Finding the strain along [0001] under uniaxial stress that gives AlIn2N3 (P-3m1) a target Young's modulus

A Young's modulus of 283.7 GPa, within 2.0 GPa, is targeted for AlIn2N3 (P-3m1) by varying the strain along [0001] under uniaxial stress. All runs were made in Quantum ESPRESSO 7.5 with PBEsol. Only a fixed set of settings can be used for the runs, namely -2.4, -1.2, 0, +1.2 and +2.4 %.

A first calculation was made at −1.2 %, giving 302.5 GPa. Because the value lies above the target and the direction is unknown after one run, a run at +1.2 % followed. It gives 287.9 GPa.

A linear estimate from the last two runs puts the target at about +1.9 %. The closest setting available, +2.4 %, was used and gives 279.3 GPa. No setting was found that meets the tolerance. The target of 283.7 GPa lies between the results for the neighbouring settings +1.2 % and +2.4 %, but neither result falls within tolerance. The closest is +1.2 %, with 287.9 GPa. A straight line between the two results reaches the target at about +1.8 %.